**Searching crystals of three elements for a target electronic permittivity**

Among 9 crystals of three elements, one with an electronic permittivity of 2.4 is sought, within 0.1. The candidates are calculated one by one with r2SCAN in the unnamed plane-wave code.

The table below lists the band gap of each candidate. These values come from earlier calculations.

```
candidate  structure  band gap (eV)
LiGaSe2        I-42d           2.70
Li4ClF3        Pm-3m           8.47
Ge2N2O        Cmc2_1           3.39
BaZnF4        Cmc2_1           5.44
GaAl3N4           Pm           4.15
RbPbBr3         Pnma           3.22
TiSiC2           R3m           1.55
Li8S3O         Pm-3m           3.55
BaSr3O8         Immm           3.27
```

The choice of candidate relies on earlier results for crystals of three elements. In those results, the electronic permittivity is mostly lower where the band gap is larger. The search starts with LiGaSe2. The result is 5.3. This is too high. So a crystal with a larger band gap is next: BaZnF4, with 5.44 eV. It gives 2.4. This crystal meets the target. No further candidates were checked.